There are 9 crystals that contain lead to choose from, and the goal is a formation energy of -1.7992 eV/atom within 0.0800 eV/atom. Candidates are calculated in turn with PBEsol in SIESTA 5.4.2. For each candidate the mean atomic mass is already available, as listed here.

| candidate | structure | mean atomic mass (u) |
|---|---|---|
| LiPb | WC type | 107.07 |
| GePb2C | Cm | 124.76 |
| LaPt2GePb | Pmm2 | 161.78 |
| BaGe2PbO6 | Fm-3m | 58.58 |
| Ru2SnPbO6 | P4/mmm | 62.40 |
| Sr2Mn2ZnPb3 | I4mm | 121.51 |
| Ni3Pt3Pb2 | P-4m2 | 146.96 |
| ZnPbTeS | R3m | 108.06 |
| Ba3ZrPb2O9 | P4/mmm | 70.77 |

In earlier results for crystals that contain lead, the mean atomic mass and the formation energy mostly rise together. A higher mean atomic mass therefore points to a higher formation energy, and that guides the choice. For Sr2Mn2ZnPb3, the first candidate, the result is 0.0728 eV/atom. The last result lies above the target. Going to a lower mean atomic mass, the choice is BaGe2PbO6 with 58.58 u, giving -1.8508 eV/atom. With this result inside the tolerance, the search is complete after two runs.